A search among crystals of space group Fm-3m for a given volume per atom

We search 12 crystals of space group Fm-3m for a volume per atom of 22.29 Å³. The tolerance is 0.80 Å³. Candidates are calculated one after the other with r2SCAN in VASP. We already know the mean atomic mass of all candidates. The table shows it.

| candidate | mean atomic mass (u) |
|---|---|
| LaI3 | 129.9 |
| Ca6SiBiN2 | 50.6 |
| Ba6GeSnO2 | 104.7 |
| HfTaIr6 | 189.1 |
| Rb2TeBr6 | 86.4 |
| CoSnF6 | 36.5 |
| Na6AgAuO2 | 47.5 |
| La2AlFeSe6 | 83.4 |
| K2PbClF6 | 43.5 |
| Cs2LaAgCl6 | 72.5 |
| Sr2ZrGeO6 | 43.5 |
| RbKCa2F6 | 31.9 |

The choice follows a trend from earlier results for crystals of space group Fm-3m: where the mean atomic mass is higher, the volume per atom is mostly larger.

First, Sr2ZrGeO6: the volume per atom is 12.49 Å³. Since the value is too low, we try Ba6GeSnO2. Its mean atomic mass of 104.7 u is higher. The result is 31.88 Å³. A straight line through the last two results puts the target at a mean atomic mass of about 74.4 u. Of the remaining candidates, Cs2LaAgCl6 comes nearest, at 72.5 u. It gives 32.98 Å³. The value for Cs2LaAgCl6 moved away from the target. Thus mean atomic mass is not the only factor. We go on. Since the value is too high, we try Na6AgAuO2. Its mean atomic mass of 47.5 u is lower. The result is 18.96 Å³. Linear estimate: a mean atomic mass of about 53.4 u. Nearest remaining candidate: Ca6SiBiN2, at 50.6 u. Result: 22.71 Å³. It meets the target within the tolerance. The search ends after five runs.